This search runs through 12 crystals of three elements to find a minimum direct gap of 4.8 eV, allowing 0.1 eV. Calculations with HSE06@PBE in GPAW are done for one crystal at a time. Prior to the calculations, each structure was relaxed using r2SCAN.

For all candidates, the mean atomic mass is known in advance. The values are as follows.

| candidate | mean atomic mass (u) |
|---|---|
| Cd3Se2S (Imm2) | 87.87 |
| CsLiS (P6_3/mmc) | 57.30 |
| GaIn3P4 (Cm) | 67.26 |
| BaCaF4 (P4/mmm) | 42.23 |
| Mg4Zn3O7 (C2/m) | 28.95 |
| Hf3SiO8 (Immm) | 57.63 |
| MoTeO6 (P4/mbm) | 39.94 |
| CaMg2Sb2 (P-3m1) | 66.44 |
| Mg2TeS (P3m1) | 52.07 |
| Ta2Nb4O15 (Cm) | 46.36 |
| Pb4SeS3 (C2/m) | 125.49 |
| HfSi3S8 (C2/m) | 43.27 |

For crystals of three elements, earlier results indicate that the minimum direct gap is mostly smaller where the mean atomic mass is higher. This serves as a guide.

GaIn3P4 is calculated first and gives a minimum direct gap of 1.3 eV. To raise the value, a candidate with a lower mean atomic mass is taken: Mg4Zn3O7, at 28.95 u. The result is 4.9 eV. This is the crystal sought. The search ends after two runs.